The task is to find, among 9 films with (001) faces that contain tellurium, one whose surface energy equals 0.16 J/m² within 0.02 J/m². Calculations with SevenNet-0 in SevenNet 0.13.0 are done one candidate at a time.

Earlier calculations give the mean nearest-neighbour distance for every candidate. The following table lists them.

\begin{tabular}{lrrr}
\hline
candidate & crystal structure & film & mean nearest-neighbour distance (Å) \\
\hline
ReTeS(001) & F-43m & 5.1 Å & 2.4829 \\
Nb4AlTe8(001) & F-43m & 16.9 Å & 2.7147 \\
LaTe(001) & rock salt & 6.4 Å & 3.2124 \\
LaSbTe(001) & P4/nmm & 9.4 Å & 3.2556 \\
RuTe2(001) & Pa-3 & 6.4 Å & 2.5861 \\
PbTe(001) & rock salt & 9.7 Å & 3.1824 \\
InTe(001) & rock salt & 18.9 Å & 3.0341 \\
FeTe2(001) & Pnnm & 3.8 Å & 2.5810 \\
Rh3Te4(001) & C2/m & 11.9 Å & 2.5989 \\
\hline
\end{tabular}

Among films with (001) faces that contain tellurium, a larger mean nearest-neighbour distance mostly goes with a lower surface energy. We use this to guide the search.

The search starts with FeTe2(001), which gives 0.48 J/m². The value is too high. A larger mean nearest-neighbour distance is called for, so InTe(001) comes next (3.0341 Å). The result is 0.09 J/m². This is too low. The next candidate should have a smaller mean nearest-neighbour distance. We take Nb4AlTe8(001), with a mean nearest-neighbour distance of 2.7147 Å. It gives 0.17 J/m². This is the crystal we were looking for.